**NbW3Se8 (P-6m2): steering its volume per atom with the biaxial strain in the (0001) plane**

Calculations with rVV10 in the unnamed code are used to find the biaxial strain in the (0001) plane at which the volume per atom of NbW3Se8 (P-6m2) comes to 22.076 Å³, within 0.050 Å³. The available runs cover 0, +1, +2 and +3 % and nothing in between.

At 0 %, the first calculation yields 21.733 Å³.

The value so far is too low. Since stretching a crystal usually gives it more volume, the next setting to try is +1 %, which gives 22.074 Å³. The value meets the target of 22.076 Å³ within the tolerance. The search is complete after two runs.